**The biaxial strain in the (11-20) plane that gives SiC (wurtzite) a chosen volume per atom**

The task is to find a biaxial strain in the (11-20) plane for SiC (wurtzite). At that biaxial strain in the (11-20) plane, the volume per atom should be 10.08 Å³, within 0.03 Å³. Calculations with MEAM in LAMMPS answer this. The settings at which a calculation may be performed are restricted to -1.6, -0.8, 0, +0.8 and +1.6 %.

A first calculation at +0.8 % gives 10.48 Å³.

So far the result was too high. It is known that stretching a crystal usually gives it more volume. That pointed to 0 % as the next setting. The run gave 10.35 Å³.

A straight line through the last two runs reaches the target at about -1.66 %. The nearest available setting is -1.6 %. It gives 10.10 Å³.

The target is met within the tolerance. That ends the search after three runs.

The table shows each run in turn. The first row is the first run made.

```
strain (%)  volume per atom (Å³)
0.8                        10.48
0                          10.35
-1.6                       10.10
```